**Si2GeSn (Pmma): the strain along [100] under uniaxial stress that gives a wanted mean nearest-neighbour distance**

Question: which strain along [100] under uniaxial stress gives Si2GeSn (Pmma) a mean nearest-neighbour distance of 2.4410 Å, to within 0.0005 Å? Runs with VASP 6.6.1 at the LDA level settle it. We can run at -0.8, 0, +0.8 and +1.6 % and at no other setting.

At +1.6 %, the starting value is 2.4433 Å.

The value so far is too high. Since stretching a crystal usually moves its atoms apart, the next setting is +0.8 %, which gives 2.4409 Å. The target, 2.4410 Å, is met within tolerance, and the search ends.